**Finding the biaxial strain in the (100) plane that gives SrCuO2 (P4/mmm) a chosen Fermi velocity**

We want to find the biaxial strain in the (100) plane at which SrCuO2 (P4/mmm) has a Fermi velocity of 6.911 ×10⁵ m/s, give or take 0.003 ×10⁵ m/s. To do so, we run calculations with r2SCAN in the unnamed code. The calculations can only be carried out at a fixed set of settings, namely -3.6, -2.4, -1.2 and 0 %.

A first calculation at -3.6 % yields 6.827 ×10⁵ m/s. The first run already used a setting at one end of the available range, and its result came out too low. That leaves only settings on one side to try, so the next run uses -1.2 %. It gives 6.902 ×10⁵ m/s. Continuing in the same direction, to 0 %, gives 6.909 ×10⁵ m/s, since the previous step had not gone far enough. That result lies within the tolerance, and the search ends here, after three runs.